We calculate the Drude plasma energy of 9 crystals with the Heusler structure one by one with PBEsol in the unnamed code until one lands within 0.09 eV of 7.07 eV.

We already know the Fermi velocity of each candidate from earlier calculations, listed here.

```
candidate  mean Fermi velocity (×10⁵ m/s)
Ti2CuMo                               3.7
LiPd2Ge                               7.2
MgScCu2                               5.0
YInCu2                                6.8
MgScAu2                               7.4
TaCu2W                                2.9
MgScAg2                               5.3
Al2NiAg                              10.5
TaWMo2                                7.3
```

Earlier results for crystals with the Heusler structure show that a higher Fermi velocity mostly goes with a higher Drude plasma energy. This guides the choice of the next candidate.

We start with TaCu2W, which gives 4.94 eV. The result falls short of the target. We move to a higher Fermi velocity and take MgScAu2 (7.4 ×10⁵ m/s), which yields 6.53 eV. Below target. Next comes Al2NiAg, with a higher Fermi velocity (10.5 ×10⁵ m/s), and the result is 7.11 eV. Al2NiAg returns 7.11 eV and meets the target, which closes the search after three runs.